For BiFeO3 (R3c), the density should come to 8.682 g/cm³, within 0.020 g/cm³, and the task is to find the biaxial strain in the (0001) plane that does this. Calculations are made with r2SCAN in the unnamed plane-wave code. For reference, the settings that can be run are -3, -2, -1 and 0 %. Values in between cannot be computed directly.

Starting at -2 %, the calculation gives 8.569 g/cm³. So far the result is too low. It is known that stretching a crystal usually lowers its density. That points to -3 % as the next setting, and it gives 8.673 g/cm³. That is close enough to the target of 8.682 g/cm³, and the search stops after two runs.